**The biaxial strain in the (001) plane at which SiGeSn2O8 (Pmmm) attains a chosen volume per atom**

The aim here is to find the biaxial strain in the (001) plane at which SiGeSn2O8 (Pmmm) has a volume per atom of 10.34 Å³ to within 0.02 Å³. We address this with rigid-ion Morse in LAMMPS 22 Jul 2025. Runs are available at -1, -0.5, 0, +0.5 and +1 % and at no other settings.

Beginning at +0.5 %, we find 10.50 Å³. The value so far is too high. Since stretching a crystal usually gives it more volume, the next run moved to −0.5 %, which gave 10.34 Å³. This is close enough to 10.34 Å³ to satisfy the tolerance, and the search stops at this point.